Which of 9 crystals of space group I-42m that contain nitrogen has a bulk modulus of 174.3 GPa, within 6.0 GPa? We calculate the bulk modulus one candidate at a time with PBEsol in VASP 6.6.1. The table lists the mean nearest-neighbour distance for every candidate, taken from previous calculations.

\begin{tabular}{lr}
\hline
candidate & mean nearest-neighbour distance (Å) \\
\hline
BeAl2SiN4 & 1.797 \\
K2Li2HfTiN4 & 2.155 \\
Al4CSN2 & 1.976 \\
Al4CN2O & 1.911 \\
CsKY2Cd2N4 & 2.441 \\
Al2GaBN4 & 1.722 \\
Al4SeCN2 & 1.998 \\
GaAl3N4 & 1.900 \\
HfZnGa2N4 & 1.980 \\
\hline
\end{tabular}

For crystals of space group I-42m that contain nitrogen, a lower bulk modulus has mostly been found together with a larger mean nearest-neighbour distance, and the selection relies on this.

For K2Li2HfTiN4, the first candidate, the bulk modulus comes out as 66.4 GPa. This is too low, so a crystal with a smaller mean nearest-neighbour distance follows: BeAl2SiN4, with 1.797 Å. It gives 210.9 GPa. The last two results, joined by a straight line, point to a mean nearest-neighbour distance of roughly 1.888 Å. GaAl3N4, with 1.900 Å, is nearest among those left and returns 198.2 GPa. To lower the result, the search moves to a larger mean nearest-neighbour distance with HfZnGa2N4 (1.980 Å), which gives 172.3 GPa. No further candidates need to be examined, since this crystal meets the tolerance.